## Share of Si replaced by Sn required for a target longitudinal speed of sound of SiGe (zinc blende)

The share of Si replaced by Sn is sought at which SiGe (zinc blende) has a longitudinal speed of sound of 6.65 km/s within 0.10 km/s. Each run is an r2SCAN calculation in VASP. Runs can be performed at 0, 25, 50, 75 and 100 % and at no other setting.

The first run, at 100 %, gives 4.31 km/s. With the first run at an extreme setting giving too low a value, the search can continue on one side only. It continues with 50 %, which gives 5.16 km/s. The change went the right way but not far enough. At 25 %, further on, the result is 5.75 km/s. Moving further in the same direction, a run at 0 % gives 6.59 km/s. This meets the target within the tolerance, and no further runs are needed.